In this example we had 12 films that contain iridium and wanted to find one with a density of states near the Fermi level of 0.92 states/eV per atom, within 0.04 states/eV per atom. We calculated the density of states near the Fermi level with PBEsol in GPAW, one candidate at a time.

Earlier calculations had given us the mean nearest-neighbour distance for each candidate. The table below lists them.

```
candidate        crystal structure                     film  mean nearest-neighbour distance (Å)
CuIr(110)                   P4/mmm                   15.0 Å                                2.600
Co2Ir(0001)                      –  12 Å, Ir at the surface                                2.439
CeIr2P2(100)                P4/nmm                    4.1 Å                                2.408
NiIrGe(001)                 P4/nmm                   18.3 Å                                2.422
NiIrGe2(010)                P2_1/m                    7.2 Å                                2.363
LiGa4CdIr2(110)                  –   8 Å, Cd at the surface                                2.590
IrSi(001)                     Pnma                    9.4 Å                                2.385
Mn2AuIr(110)                P4/mmm                    4.0 Å                                2.645
TiIrO4(100)                   Cmmm                    6.4 Å                                1.891
CoNi2CuIr(001)                   –  12 Å, Ir at the surface                                2.442
IrSi2(111)                       –  10 Å, Si at the surface                                2.432
LiBeCuIr(110)                F-43m                    5.9 Å                                2.335
```

Among films that contain iridium, a larger mean nearest-neighbour distance had mostly gone together with a higher density of states near the Fermi level in earlier results. This pattern helped us decide which candidate to try. The search started with IrSi(001). The calculation gave 0.49 states/eV per atom. The result was below the target. We therefore picked LiGa4CdIr2(110), with a larger mean nearest-neighbour distance of 2.590 Å, and got 0.42 states/eV per atom. With LiGa4CdIr2(110) the value went the wrong way, even though the rule of thumb said otherwise. The mean nearest-neighbour distance was clearly not the only factor. We kept searching. We were below the target. Following the rule of thumb, we tried Mn2AuIr(110), whose mean nearest-neighbour distance of 2.645 Å is larger. The result was 0.93 states/eV per atom. The value lay within the tolerance, so this crystal was the one, and the search was complete after three runs.